The task: find the biaxial strain in the (001) plane at which LuTaO4 (P2/c) has a density of 9.42 g/cm³, give or take 0.04 g/cm³. Calculations with PBE, run in VASP, will answer it. Before you choose, check which settings are available. The calculations exist only for -3, -1.5, 0, +1.5 and +3 %.

At 0 %, the first run comes out at 9.24 g/cm³. So far the value is too low. Since stretching a crystal usually lowers its density, the next setting should lie on the side this points to, so we try -3 %. It gives 9.66 g/cm³. Using a straight line through the two latest results, the estimate is about -1.3 %. The closest setting we can use is -1.5 %, and it yields 9.43 g/cm³. We are now within the tolerance, which ends the search after three runs.